Finding the biaxial strain in the (001) plane that gives Ge3Sb2Te3Se3 (C2/m) the wanted volume per atom

The task is to find out at which biaxial strain in the (001) plane the volume per atom of Ge3Sb2Te3Se3 (C2/m) equals 27.70 Å³, within 0.04 Å³, using calculations with MACE-MPA-0 in MACE 0.3.16. We can only run the calculations at the following settings: 0, +0.8, +1.6 and +2.4 %. Values in between are not available.

The first run, at +1.6 %, gives 28.31 Å³. The current result is too high. We can use what we know, namely that stretching a crystal usually gives it more volume, to pick +0.8 % as the next setting. It gives 28.01 Å³. A straight line through the last two runs reaches the target at about −0.03 %. The nearest setting available is 0 %, and it gives 27.72 Å³. Good, that lies within the tolerance of the target value. The search ends here.